A series of TPSS calculations with VASP was used to identify the share of Ga replaced by Sc at which the mean nearest-neighbour distance of AlGa3O6 (R3) comes to 1.9842 Å, within 0.0030 Å. Calculations are available only at the following settings: 0, 33.3, 66.7 and 100 %.

At 66.7 %, the calculation gives 1.9460 Å. The value falls short of the target. To establish the direction of change, a second calculation was performed at 0 %, yielding 1.9139 Å. The previous change moved the value away from the target. A run on the opposite side, at 100 %, yields 1.9825 Å. With the target of 1.9842 Å reproduced within the tolerance, the search is complete.

All of the calculations discussed in this section are listed below in the order of execution.

```
share replaced (%),mean nearest-neighbour distance (Å)
66.7,1.9460
0,1.9139
100,1.9825
```